Determination of the share of Zn replaced by Mg at which Zn3CdO4 (Pm) attains a specified lattice parameter b

For Zn3CdO4 (Pm), the share of Zn replaced by Mg is to be found at which the lattice parameter b equals 3.3333 Å within 0.0010 Å. Runs are made with PBEsol in VASP. Runs are limited to the following settings: 0, 33.3, 66.7 and 100 %.

At 66.7 %, a value of 3.3292 Å is obtained.

Too low a value is obtained, and with one run alone the direction cannot be judged. A second run at 33.3 % gives 3.3155 Å.

The last step went in the wrong direction, so 100 %, on the other side, is tried next. It gives 3.3327 Å.

The result agrees with the target, 3.3333 Å, to within the tolerance. The search is therefore stopped.